The question here is at which pressure the volume per atom of TaN (P-6m2) reaches 10.79 Å³, to within 0.01 Å³. We answer it with r2SCAN calculations in the unnamed plane-wave code. The calculations can only be run at the following settings: -2, 0, 9 and 30 GPa.

We begin at −2 GPa and obtain 10.83 Å³. The result so far is too high. Since pressure lowers the volume per atom, the next setting should lie on the side that corrects this, so we ran 0 GPa, which gave 10.77 Å³. We were not able to reach the target within the tolerance. It lies between the results for −2 GPa and 0 GPa, two neighbouring settings, and no setting exists between them. The best we can report is 0 GPa, with 10.77 Å³. A linear estimate places the target of 10.79 Å³ at about −0.7 GPa.